Which biaxial strain in the (0001) plane gives Ga3InSb4 (P3m1) a volume per atom of 29.1 Å³, within 0.1 Å³? We address this with PBEsol calculations in VASP. Calculations are available only at -3, -1.5, 0, +1.5 and +3 %.

Our first run uses 0 % and returns 30.0 Å³. The result to date is too high. The next step follows from the fact that stretching a crystal usually gives it more volume. Setting −1.5 % gives 29.4 Å³. The change moved toward the target but fell short. The next run goes further, to −3 %. This yields 28.7 Å³. Settings −3 % and −1.5 % are adjacent, and their results enclose the target of 29.1 Å³. Neither is within the tolerance. The search therefore ends without a match. The nearest result is 29.4 Å³, obtained with −1.5 %. Interpolation suggests about −2.1 %.